### Biaxial strain in the (111) plane as a control on the mean nearest-neighbour distance of BAs (zinc blende)

At which biaxial strain in the (111) plane would the mean nearest-neighbour distance of BAs (zinc blende) come to 2.0523 Å, within 0.0010 Å? We answered this with PBEsol runs in Quantum ESPRESSO. The available runs covered -1.6, -0.8, 0, +0.8 and +1.6 % and no other settings.

Starting at 0 %, we obtained 2.0648 Å. −1.6 % came next and gave 2.0402 Å. It was chosen because the value had been too high and stretching a crystal usually moves its atoms apart.

From a straight line through the last two points, the target lay at about −0.81 %. The run at −0.8 %, the nearest setting, gave 2.0524 Å. It was within the tolerance, so the search stopped there.

The runs are listed below in the order in which they were done.

| strain (%) | mean nearest-neighbour distance (Å) |
|---|---|
| 0 | 2.0648 |
| −1.6 | 2.0402 |
| −0.8 | 2.0524 |